Locating a wanted minimum direct gap among crystals of space group P-42_1m

Among 8 crystals of space group P-42_1m, the aim is to find a crystal with a minimum direct gap of 5.601 eV, within 0.100 eV. The calculations use r2SCAN in GPAW and treat one candidate at a time. The table below collects the formation energy of the candidates, as found in earlier calculations.

```json
[
  {"candidate": "SnSiO4", "formation energy (eV/atom)": -2.233},
  {"candidate": "GeSnO4", "formation energy (eV/atom)": -1.815},
  {"candidate": "WSe3", "formation energy (eV/atom)": -0.094},
  {"candidate": "WO3", "formation energy (eV/atom)": -2.320},
  {"candidate": "Sr2MgSi2O7", "formation energy (eV/atom)": -3.200},
  {"candidate": "HfSnO4", "formation energy (eV/atom)": -2.792},
  {"candidate": "SiGeO4", "formation energy (eV/atom)": -2.293},
  {"candidate": "YAgTe2", "formation energy (eV/atom)": -1.107}
]
```

Since earlier results for crystals of space group P-42_1m show that those with a higher formation energy mostly have a smaller minimum direct gap, the formation energy of each candidate offered a guide to where its minimum direct gap would lie.

The search starts with YAgTe2, which gives a minimum direct gap of 1.136 eV. This is too low, so a crystal with a lower formation energy is next: Sr2MgSi2O7, whose formation energy is -3.200 eV/atom. It gives 5.562 eV. This matches the target of 5.601 eV, so the search stops with this crystal.